Task: find the strain along [001] under uniaxial stress at which the uniaxial stress of LaYAl2O6 (P4/mmm) reaches 2.170 GPa, within 0.500 GPa. Calculations with PBEsol in VASP 6.6.1 answer this. Permitted settings for the runs are -1.6, -0.8, +0.8 and +1.6 %. Intermediate values are not available.

At +1.6 %, the result is 4.769 GPa. The value is too high. Since more stretching needs more tensile stress, the next run uses +0.8 %, which gives 2.456 GPa. This is close enough to 2.170 GPa. The search is complete.